### Adjusting strain along [11-20] under uniaxial stress to reach a target uniaxial stress in BN (P6_3/mmc)

At which strain along [11-20] under uniaxial stress does BN (P6_3/mmc) have a uniaxial stress of 11.60 GPa, to within 2.00 GPa? Calculations with rev-vdW-DF2 in VASP are used to answer this. The available settings are -2, -1, +1 and +2 %, and runs at settings in between are not possible.

The first run, at -2 %, gives -17.58 GPa. Our value at this stage is too low, and more stretching needs more tensile stress. The next setting is therefore -1 %, with a result of -8.59 GPa. From the last two runs, a straight line puts the target at about +1.2 %. Closest to that is +1 %, with a result of 8.17 GPa. Going further in the same direction, the run at +2 % gives 15.95 GPa. No available setting gives a result within the tolerance. The target 11.60 GPa falls between the results for +1 % and +2 %, two neighbours, and +1 % comes closest at 8.17 GPa. Interpolating in a straight line gives about +1.4 %.